We look for a crystal among 10 crystals that contain tin whose formation energy is -0.4451 eV/atom, to within 0.0800 eV/atom. Each candidate is calculated in turn, using MACE-MPA-0 in MACE. For each candidate, the mean nearest-neighbour distance is already available from earlier calculations. These values are collected in the following table.

| candidate | structure | mean nearest-neighbour distance (Å) |
|---|---|---|
| La2SnPbS6 | I4/m | 2.63 |
| Sr2SnPbO6 | C2/m | 2.19 |
| MgSnO3 | R3c | 2.06 |
| CaLi4MgSn2 | R-3m | 2.87 |
| Mg2SnO4 | spinel | 2.02 |
| Cd2SnPb2S5 | R3m | 2.83 |
| TaAlSn2O6 | P4/mmm | 2.09 |
| Hf3SnO8 | I2_12_12_1 | 2.07 |
| Mg2Sn3O8 | C2/m | 2.06 |
| Ta2GeSnO8 | I-4 | 1.94 |

Within crystals that contain tin, the mean nearest-neighbour distances and formation energies from earlier results mostly rise together. A larger mean nearest-neighbour distance thus points to a higher formation energy. This guides which candidate is tried next.

1. Candidate one is MgSnO3. Its calculated formation energy is -2.2329 eV/atom.
2. The value is below the target. The next candidate needs a larger mean nearest-neighbour distance. CaLi4MgSn2 has 2.87 Å and gives -0.4128 eV/atom.

This crystal fulfils the target of -0.4451 eV/atom. The search is complete.